Value of biaxial strain in the (001) plane giving a required density for Hg2SO4 (P2/c)

The density of Hg2SO4 (P2/c) is to reach 6.79 g/cm³, within 0.01 g/cm³, by choice of the biaxial strain in the (001) plane. Runs use rev-vdW-DF2 in VASP. Runs are possible only at the following settings: -1.2, 0, +1.2 and +2.4 %.

The search starts at 0 %, with a result of 6.92 g/cm³.

The current value is too high. It is known that stretching a crystal usually lowers its density. The next setting is therefore +2.4 %, giving 6.79 g/cm³. That is close enough to the target, so the search stops here.